This search looks for the biaxial strain in the (010) plane that brings the minimum direct gap of Ca3SbP (Pmm2) to 0.720 eV, with a tolerance of 0.010 eV, using r2SCAN+D3(BJ) calculations run in GPAW 26.7.0. Only the settings -2.25, -1.5, -0.75 and 0 % were available for the runs.

A first calculation at -2.25 % gives a value of 0.562 eV. With the first run at the extreme setting and its value too low, there is no room to move outward. The search proceeds with -0.75 % and obtains 0.716 eV. Since this matches the target of 0.720 eV within the tolerance, no further runs are needed.